For MgSnBi2O6 (Cm), we look for the pressure that gives a lattice parameter c of 8.074 Å within 0.010 Å, using PBE calculations in VASP. Runs are possible only at 0, 2.5, 5 and 7.5 GPa, and the search therefore stays within this set.

We begin with a run at 0 GPa. It gives 8.249 Å.

The current value is too high. Since pressure usually shortens the lattice parameters, the search moves to 2.5 GPa, which gives 8.165 Å.

The last two runs define a line that meets the target at roughly 5.2 GPa. We take the nearest setting, 5 GPa, and get 8.099 Å.

We keep the direction and extend it to 7.5 GPa. The result is 8.042 Å.

The search ends without a match. Settings 5 GPa and 7.5 GPa sit next to each other and their results enclose 8.074 Å, yet both miss the tolerance. The nearer one is 5 GPa at 8.099 Å. Interpolating linearly between them gives roughly 6.1 GPa.